Search among crystals that contain antimony for a chosen longitudinal speed of sound

Question: which of 9 crystals that contain antimony has a longitudinal speed of sound of 9.625 km/s, within 0.040 km/s? Method: PBEsol in the unnamed plane-wave code, one candidate per run. For each candidate, the volume per atom is known from earlier calculations. The values follow.

| candidate | volume per atom (Å³) |
|---|---|
| B6SbP5 (P31m) | 12.420 |
| Al2In2SbAs3 (Pm) | 26.750 |
| ScSb (rock salt) | 24.441 |
| AlIn4Sb5 (R3m) | 33.490 |
| BaCa3Sb2O (I4mm) | 27.511 |
| Al2InSb2As (Cm) | 28.516 |
| Al2GaInB2Sb6 (C2) | 25.779 |
| In5Sb4As (R3m) | 33.313 |
| InAlSb2 (P3m1) | 31.801 |

The choice is guided by earlier results for crystals that contain antimony. In these, a larger volume per atom mostly comes with a lower longitudinal speed of sound.

1. The first candidate is InAlSb2. Its longitudinal speed of sound comes out at 3.984 km/s.
2. Below the target. The search turns to B6SbP5, whose volume per atom is 12.420 Å³, a smaller value. Its result is 9.610 km/s.

This crystal is the one sought. The search ends.